Runs with PET-OMat-S in UPET are used to find the pressure at which Ba3ZrSn2O9 (P4/mmm) reaches a density of 6.938 g/cm³. A deviation of up to 0.020 g/cm³ is accepted. Runs are possible only at 0, 2, 4, 6 and 8 GPa.

The first run, at 0 GPa, gives 6.586 g/cm³. So far the result is too low. Since pressure raises the density, the next run uses 2 GPa. The result is 6.679 g/cm³.

A linear estimate from the last two runs points to about 7.6 GPa. We run at 8 GPa, the closest setting available. The result is 6.932 g/cm³. This is within the tolerance of the target, 6.938 g/cm³. The search ends here, after three runs.